# Effective hole mass across crystals that contain silicon

The aim is an effective hole mass of 1.5 mₑ, within 0.1 mₑ, among 11 crystals that contain silicon. Each candidate gets its own r2SCAN calculation in GPAW. The table below collects the minimum direct gap of each candidate, known from previous calculations.

| candidate | minimum direct gap (eV) |
|---|---|
| Rb3SiH7 (P4/mbm) | 3.55 |
| Si5SnC6 (R3) | 3.04 |
| Ti2Si3C5 (P3m1) | 1.49 |
| SnSiO4 (P321) | 3.03 |
| Si5Sn3 (P-43m) | 0.81 |
| Si15Ge (Amm2) | 0.88 |
| ZrSiC2 (Pm) | 0.88 |
| TiSiO4 (P-3m1) | 3.76 |
| ZrSi2GeO8 (Cm) | 4.86 |
| Si7PbC8 (P3m1) | 0.97 |
| Si3Ge3N8 (Pm) | 4.01 |

Among crystals that contain silicon, a larger minimum direct gap has mostly gone with a larger effective hole mass in earlier results, so the choice is made with that in mind. The search starts with ZrSi2GeO8, whose effective hole mass comes out at 2.6 mₑ. With the value too high, SnSiO4 comes next for its smaller minimum direct gap of 3.03 eV, and it gives 1.5 mₑ. That matches the target within tolerance, and the search ends with this crystal.